For GeO2 (P3_221), the formation energy should be -1.65 eV/atom, within 0.07 eV/atom. Which share of Ge replaced by Ti gives this? SevenNet-0 calculations in SevenNet are used to find out. The available settings are 0, 33.3, 66.7 and 100 %, and no others.

The calculation at 33.3 % comes first. It gives -2.13 eV/atom. This is too low. One run does not show which way to go. So a second run is made at 0 %. It gives -1.67 eV/atom. This is within the tolerance. The search ends.